### Locating a crystal with a given ionisation energy among films with (11-20) faces

An ionisation energy of 6.337 eV is wanted, within 0.100 eV. The candidates are 11 films with (11-20) faces. Each is calculated in turn, with PBEsol in the unnamed plane-wave code. Values of band gap from earlier calculations are available for all candidates. They are shown here.

\begin{tabular}{lrrr}
\hline
candidate & crystal structure & film & band gap (eV) \\
\hline
PbTe(11-20) & NiAs type & 9.0 Å & 0.583 \\
Ga4SbAsP2(11-20) & R3m & 6.0 Å & 0.167 \\
Cd4As2S(11-20) & P3m1 & 6.7 Å & 1.035 \\
SrTa2O6(11-20) & P-31m & 10.6 Å & 4.193 \\
Ca2BrCl3(11-20) & P-6m2 & 7.1 Å & 4.221 \\
GaCuO2(11-20) & R-3m & 8.9 Å & 0.707 \\
KYF4(11-20) & R-3m & 10.1 Å & 6.510 \\
Zn2Cd3Se2S3(11-20) & R3m & 6.1 Å & 1.795 \\
LaLuY2O6(11-20) & P3m1 & 5.5 Å & 2.627 \\
ZnSnTeSe(11-20) & R3m & 10.2 Å & 1.025 \\
AlGa4P2N3(11-20) & R3m & 6.8 Å & 1.267 \\
\hline
\end{tabular}

Earlier results for films with (11-20) faces show that those with a larger band gap mostly have a higher ionisation energy. This is used to guide the choice.

A first calculation is made for AlGa4P2N3(11-20). It gives 5.313 eV. This is too low. So a crystal with a larger band gap is taken next: Zn2Cd3Se2S3(11-20), with 1.795 eV. It gives 5.797 eV. By a linear estimate, a band gap of about 2.384 eV is needed. The closest remaining candidate is LaLuY2O6(11-20) (2.627 eV). The result is 4.066 eV. The rule of thumb fails for LaLuY2O6(11-20). Its result lies further from the target. The band gap alone is not enough. The search proceeds. Since the value is too low, we try KYF4(11-20). Its band gap of 6.510 eV is larger. The result is 7.652 eV. The result is too high. A smaller band gap is therefore sought. Ca2BrCl3(11-20) is chosen (4.221 eV), and it gives 6.341 eV. This crystal meets the requirement. The search is finished after five runs.